The question is at which biaxial strain in the (0001) plane the maximum zone-centre phonon frequency without LO shift of VB2 (P6/mmm) reaches 945.8 cm⁻¹, within 5.0 cm⁻¹. We answer it with PBEsol calculations in Quantum ESPRESSO. Only the settings -2.4, -1.6, -0.8 and 0 % can be used here, so any value in between has to be judged from these runs.

A first calculation at -0.8 % returns 974.6 cm⁻¹. Too high. One run is not enough to know which way to go, so the next run is at -1.6 %. It gives 1006.1 cm⁻¹. Fitting a straight line to the last two runs gives about -0.07 %. The nearest available setting, 0 %, yields 945.1 cm⁻¹. This falls inside the tolerance, so no further runs are needed. In total the search took three runs.